# Density across crystals that contain molybdenum: looking for a match

Using PBEsol in VASP 6.6.1, I compute the density of one candidate after another among 11 crystals that contain molybdenum until one is at 8.496 g/cm³ to within 0.300 g/cm³.

Candidates with their mean atomic mass, known in advance:

| candidate | mean atomic mass (u) |
|---|---|
| Nb7MoN8 (Pmm2) | 53.65 |
| PtMo (Pmma) | 145.52 |
| NbPt4W6Mo (Pm) | 172.68 |
| W3Mo5 (Cmm2) | 128.91 |
| AlNi2Cu2IrMo2 (Pmmm) | 81.95 |
| WMo4 (R-3m) | 113.53 |
| Ta2WMoSi8 (Cmm2) | 72.20 |
| CoRuWMo (Pmmm) | 109.95 |
| TaMoSi (Fmmm) | 101.66 |
| WMo (Cmmm) | 139.90 |
| Ta3Al2Mo3C4 (P3m1) | 77.73 |

I go by a trend among crystals that contain molybdenum: a higher mean atomic mass usually comes with a higher density.

Candidate 1 is Ta3Al2Mo3C4. Result: 10.236 g/cm³. Too high. I moved to Nb7MoN8, whose mean atomic mass is lower (53.65 u), and got 8.609 g/cm³. That matches 8.496 g/cm³ within tolerance, so I have my crystal.